Goal: find the biaxial strain in the (0001) plane at which the maximum zone-centre phonon frequency without LO shift of MgZnO2 (R-3m) reaches 717 cm⁻¹, within 1 cm⁻¹. Calculations with rigid-ion Morse in LAMMPS 22 Jul 2025 are used to answer this. Runs can be done at -1.5, -1, -0.5 and 0 % only.

First run at 0 %: 706 cm⁻¹. With the starting run at the edge of the range and its value too low, all remaining candidates lie on one side. Result for −1 %: 717 cm⁻¹. Close enough to 717 cm⁻¹. Done after two runs.